Target: a minimum direct gap of 3.9 eV, within 0.1 eV. Candidates: 10 crystals that contain carbon. Each is calculated in turn with PBE in VASP. Before these calculations, all structures had been relaxed with PBEsol.

Candidates and their known mean atomic mass:

```
candidate  structure  mean atomic mass (u)
Si3Ge3SnC         Cm                 54.11
TiSi3C4         P3m1                 22.52
SiSn2CO8        Cmmm                 33.79
TiSiC2        P6_3mc                 24.99
TiSiC2           R3m                 24.99
GeCO4             P2                 24.77
Hf3CO8           R3m                 56.29
SnCO4             P2                 32.45
Si3Ge2C3        Fmm2                 33.19
SiCO4             P2                 17.35
```

For crystals that contain carbon, earlier results indicate that the minimum direct gap is mostly smaller where the mean atomic mass is higher. The search uses this to decide which candidate to try. Starting with Si3Ge2C3 gives a minimum direct gap of 0.5 eV. Too low, so the search moves to a lower mean atomic mass. SiCO4 has 17.35 u and gives 6.6 eV. The last two results, joined by a straight line, point to a mean atomic mass of about 24.36 u. GeCO4, at 24.77 u, is the closest left. It gives 3.9 eV. This is the one that was looked for, with the target of 3.9 eV met.